The question is which of 14 crystals that contain arsenic has a bulk modulus of 88 GPa, within 2 GPa. The bulk modulus is calculated for one candidate at a time with PET-OMAD-S in UPET 0.3.1. The mean nearest-neighbour distance of every candidate is known from earlier calculations. It is listed below.

```
candidate          mean nearest-neighbour distance (Å)
BeSnAs2 (I-42d)                                  2.348
ScInAsN (P3m1)                                   2.274
Al4As3N (P-43m)                                  2.163
Ga2In2Sb3As (R3m)                                2.643
Hf3Cu4As2 (P-62m)                                2.510
GaInAs2 (P-4m2)                                  2.514
Al8AsP7 (Cm)                                     2.320
GaIn5As6 (Pm)                                    2.576
In6Sb4AsP (P3m1)                                 2.705
Ca4In4SbAs3 (R3m)                                2.860
InBAsP (Pmm2)                                    2.179
Al5GaAs5P (Pm)                                   2.428
In2B2SbAs2P (C2)                                 2.196
InAs (Pa-3)                                      2.625
```

This search draws on earlier results for crystals that contain arsenic. In those, the bulk modulus was mostly lower when the mean nearest-neighbour distance was larger. The next candidate is chosen accordingly. For Al8AsP7, the first candidate, the bulk modulus is 72 GPa. The target is higher. Hence In2B2SbAs2P is tried, whose mean nearest-neighbour distance is smaller at 2.196 Å. Its value is 84 GPa. The value is too low. The search moves to a smaller mean nearest-neighbour distance. For Al4As3N, with 2.163 Å, the result is 89 GPa. This result meets the target of 88 GPa. The search ends with this crystal.